I tried to identify which of 15 crystals with the spinel structure that contain oxygen has a band gap matching 3.8 eV within 0.1 eV. For this I ran HSE06 calculations in VASP 6.6.1, one candidate at a time. Before these calculations, I had relaxed the crystal structures with PBEsol.

For every candidate the mean atomic mass was known beforehand, as shown in the table.

```
candidate  mean atomic mass (u)
MgGa2O4                   32.54
Mg2TiO4                   22.92
Mg2SnO4                   33.05
ZnRh2O4                   47.89
Zn2GeO4                   38.20
CdAl2O4                   32.91
ZnIn2O4                   51.29
Mg2GeO4                   26.46
CdRh2O4                   54.60
ZnGa2O4                   38.40
Mg2SiO4                   20.10
ZnAl2O4                   26.19
MgSc2O4                   25.46
Sc2ZnO4                   31.33
ZnNi2O4                   35.25
```

Earlier results for crystals with the spinel structure that contain oxygen show that those with a higher mean atomic mass mostly have a smaller band gap. I used this to guide my choice.

My first calculation was for Mg2TiO4, with a result of 6.3 eV. Since the result was above the target, I moved to a higher mean atomic mass and tried Zn2GeO4 (38.20 u), which gave 3.4 eV. I drew a straight line through my last two results, which reaches the target at a mean atomic mass of roughly 36.09 u. I therefore chose ZnNi2O4, whose mean atomic mass is 35.25 u, and got 0.0 eV. Against my expectation, ZnNi2O4 moved the result away from the target. So other things besides the mean atomic mass must play a role, and I carried on. To bring the result up, I went to MgSc2O4, which has a lower mean atomic mass (25.46 u). Its result was 5.7 eV. The straight line through the two most recent results meets the target at a mean atomic mass of about 28.72 u. The nearest candidate still left was Mg2GeO4 (26.46 u), which gave 5.1 eV. This was too high, so I chose a crystal with a higher mean atomic mass next: Mg2SnO4, whose mean atomic mass is 33.05 u. It gave 3.8 eV. I took this crystal as the answer, having made six runs.